**Effect of biaxial strain in the (110) plane on the median optical transition energy of CdGeP2 (I-42d)**

To find the biaxial strain in the (110) plane that gives CdGeP2 (I-42d) a median optical transition energy of 3.29 eV (within 0.01 eV), we ran a series of PBEsol calculations in VASP. Keep in mind that the calculations are available at 0, +0.8, +1.6 and +2.4 % and at no other settings.

Run 1 is at 0 % and yields 3.51 eV.

Starting from an extreme setting, the first result was too high. Settings on that side are exhausted by definition, so we move inward to +0.8 %. The result there is 3.45 eV.

Drawing a straight line through the last two results, the target falls at about +2.93 %. The nearest setting we can use is +2.4 %. It gives 3.29 eV.

That meets the target within the tolerance, which ends the search after three runs.